The task is to determine the strain along [111] under uniaxial stress that brings the mean nearest-neighbour distance of CaF2 (fluorite) to 2.308 Å, allowing a deviation of 0.002 Å. Each run is a PET-OMAD-S calculation in UPET. Consider only -2.25, -1.5, -0.75 and 0 %, since runs at any other setting are not possible here.

The run at 0 % returns 2.347 Å. The value so far is too high. Since stretching a crystal usually moves its atoms apart, the next setting is -0.75 %. It gives 2.333 Å.

A linear estimate based on the last two runs gives about -2.09 %. At -2.25 %, the nearest available setting, the result is 2.308 Å. The tolerance is satisfied, and the search is complete.